Which of 12 crystals that contain copper has an elastic constant C44 of 79.8 GPa, within 4.0 GPa? Candidates are calculated one by one, using PBE in VASP. The volume per atom of each candidate is known from earlier calculations and is listed below.

```
candidate          volume per atom (Å³)
NaCuHg (P-6m2)                     21.6
Na3CuCl4 (P-43m)                   27.3
Al2CoCu (P4/mmm)                   12.5
CuAgBr2 (R3m)                      27.0
Al2CuRu (P4/mmm)                   13.5
ScInCu2 (Heusler)                  16.6
LiCu (CsCl type)                   12.9
CuAgCl2 (R3m)                      23.2
CuInS2 (P6_3/mmc)                  23.6
Al3NiCu (P3m1)                     14.4
AlCu3 (Fm-3m)                      12.6
YCu (CsCl type)                    21.1
```

The selection draws on earlier results for crystals that contain copper, in which a larger volume per atom has mostly been accompanied by a lower elastic constant C44. First candidate: Al2CuRu, giving an elastic constant C44 of 99.9 GPa. Being too high, this points towards a larger volume per atom. The candidate ScInCu2, with a volume per atom of 16.6 Å³, gives 69.8 GPa. The straight line through the two latest results meets the target at a volume per atom of about 15.6 Å³. Among the remaining crystals Al3NiCu, with 14.4 Å³, is closest, and its result is 79.6 GPa. This crystal meets the requirement, and no further candidates need checking.